The task was to set the pressure so that Y2InCu3O6 (C2/m) had a band gap of 3.434 eV, within 0.010 eV. Calculations with HSE06 in the unnamed code answered it. The geometries came from an earlier relaxation with r2SCAN. Runs were possible only at 0, 4, 8 and 12 GPa.

A first run at 12 GPa came out at 3.518 eV.

The first run had used the setting at one end of the range. Its result was too high. Only settings on one side were left. The next was 8 GPa. It gave 3.436 eV. This was within the tolerance. The search stopped.